# Adjusting pressure to reach a chosen maximum zone-centre phonon frequency without LO shift in AlSb (zinc blende)

The question is at which pressure the maximum zone-centre phonon frequency without LO shift of AlSb (zinc blende) comes to 337.3 cm⁻¹, within 1.0 cm⁻¹. The runs use revTPSS in VASP. Only the settings 0, 1.5, 3 and 4.5 GPa can be computed.

Start at 0 GPa. The run gives 311.1 cm⁻¹. Run 1 was at an end of the available range. The value was too low. The search continues on the one remaining side. Setting 3 GPa gives 329.2 cm⁻¹. A linear estimate from the last two runs gives about 4.3 GPa. The run is made at 4.5 GPa, the nearest setting. Result: 337.4 cm⁻¹. This is within the tolerance. The search ends.